The pressure required for a target linear thermal expansion coefficient at 300 K in TiPtGe (half-Heusler)

We sought the pressure at which the linear thermal expansion coefficient at 300 K of TiPtGe (half-Heusler) reaches 6.3 ×10⁻⁶/K within 0.1 ×10⁻⁶/K, using PBEsol calculations in VASP. Calculations are available only at the following settings: 0, 3, 6 and 12 GPa.

The first run, at 0 GPa, gives 7.0 ×10⁻⁶/K. A value above the target at the limiting setting restricted the search to the settings on the opposite side. Accordingly, 6 GPa was chosen for the second run, and it gave 5.9 ×10⁻⁶/K. Drawing a straight line through the two most recent runs gives an estimate of about 3.8 GPa. The nearest setting available is 3 GPa, which yields 6.4 ×10⁻⁶/K. With the target of 6.3 ×10⁻⁶/K reproduced within the tolerance, the search is complete.

All of the calculations discussed in this section are listed below in the order of execution.

```
pressure (GPa)  linear thermal expansion at 300 K (×10⁻⁶/K)
0                                                       7.0
6                                                       5.9
3                                                       6.4
```